9 crystals that contain bismuth are candidates. Goal: Young's modulus 19 GPa within 3 GPa. The Young's modulus of each is computed in turn with PET-MAD-S 1.6+D3(BJ) in UPET. Previously calculated mean nearest-neighbour distances of the candidates are as follows.

| candidate | mean nearest-neighbour distance (Å) |
|---|---|
| Tl2Pt4Bi3I3 (Cm) | 2.75 |
| Bi6Te3Se4S2 (P-1) | 2.87 |
| BiSbI6 (R3) | 3.03 |
| Bi2Se3 (R-3m) | 2.89 |
| Bi3SbS6 (R3m) | 2.75 |
| Bi2Sb2TeSe3S2 (Cm) | 2.80 |
| Li2BiSbO6 (R3) | 1.97 |
| LiBiBr4 (R-3m) | 2.88 |
| BiSbN2F2 (C2/c) | 2.07 |

Guide for the choice: in earlier results on crystals that contain bismuth, those with a larger mean nearest-neighbour distance mostly had a lower Young's modulus. Starting with Tl2Pt4Bi3I3, the calculation gives 33 GPa. A candidate with a larger mean nearest-neighbour distance should bring the value down. The next one is Bi6Te3Se4S2, whose mean nearest-neighbour distance is 2.87 Å, and it gives 46 GPa. Against the rule of thumb, Bi6Te3Se4S2 lies further from the target. So mean nearest-neighbour distance does not decide alone. The search goes on. A candidate with a larger mean nearest-neighbour distance should bring the value down. The next one is Bi2Se3, whose mean nearest-neighbour distance is 2.89 Å, and it gives 48 GPa. For Bi2Se3 the result moved the wrong way. This shows that mean nearest-neighbour distance alone does not determine the outcome. The search continues. A candidate with a larger mean nearest-neighbour distance should bring the value down. The next one is BiSbI6, whose mean nearest-neighbour distance is 3.03 Å, and it gives 18 GPa. With a target of 19 GPa, this crystal meets the criterion, and no further crystals are needed.